**Shear modulus of Al2GaP3 (Imm2) as a function of share of P replaced by As**

This section describes a search for the share of P replaced by As that brings the shear modulus of Al2GaP3 (Imm2) to 29 GPa, within a tolerance of 1 GPa. All runs used GFN1-xTB in tblite. Runs could be performed only at 0, 33.3, 66.7 and 100 %.

The search begins at 0 %, with a result of 37 GPa. Because the first run was made at an extreme setting and its value came out too high, the search can move in one direction only. With 33.3 %, the result is 36 GPa. This moved toward the target but fell short of it. Going further, to 66.7 %, gives 33 GPa. The last step helped but was not large enough. A run further on, at 100 %, gives 29 GPa. This is within the tolerance of the target, and the search ends here.